Goal: find the biaxial strain in the (001) plane at which the density of states near the Fermi level of AlFeCo2 (Heusler) equals 0.232 states/eV per atom to within 0.010 states/eV per atom. Method: HSE06 calculations in the unnamed code. For this question, the set of allowed settings is fixed: -3, -2, -1 and 0 %.

Run 1 is at 0 % and gives 0.401 states/eV per atom. The result of the first run, made at the edge of the range of settings, was above the target. This leaves settings on one side only. Of these, -1 % is run next, with the result 0.286 states/eV per atom.

The last step went the right way but not far enough. The next run is further on, at -3 %. It gives 0.188 states/eV per atom. A straight line through the last two runs reaches the target at about -2.1 %. The nearest available setting is -2 %, and it gives 0.225 states/eV per atom. The value is close enough to the target of 0.232 states/eV per atom, so no further run is needed.